At which biaxial strain in the (0001) plane does AlGaSbAs (P3m1) reach a minimum direct gap of 0.834 eV, within 0.020 eV? We answer this with SCAN calculations in VASP 6.6.1. Structural relaxation was done separately, with LDA. Only the settings -2, -1, 0, +1 and +2 % are available for runs.

At 0 %, the first result is 0.675 eV. Too low so far. To find the right direction, a second run at +1 % is made, giving 0.572 eV. The linear estimate from the last two runs is about -1.5 %. At -2 %, the nearest setting available, the result is 0.835 eV. That is close enough to the target of 0.834 eV, and the search stops here.